**ZnSn3O4 (Pmm2): adjusting the biaxial strain in the (001) plane to obtain a set minimum direct gap**

The question was at which biaxial strain in the (001) plane ZnSn3O4 (Pmm2) would have a minimum direct gap of 2.250 eV, to within 0.010 eV. Calculations with HSE06@PBE in GPAW 26.7.0 were used to answer it. All crystals had first been relaxed with PBE+D3(BJ), and these structures were then used for the calculations. For this question, the available settings were -2.25, -1.5, -0.75 and 0 %, and each run used one of these values.

I started at 0 %, which gave 2.333 eV.

With the first result too high at the outermost setting, only one direction was left to search. I then ran -1.5 %, and it gave 2.179 eV.

A linear estimate from the last two runs put the target at about -0.81 %. The closest setting available was -0.75 %, and the run there gave 2.253 eV.

As this was close enough to 2.250 eV, the search was finished.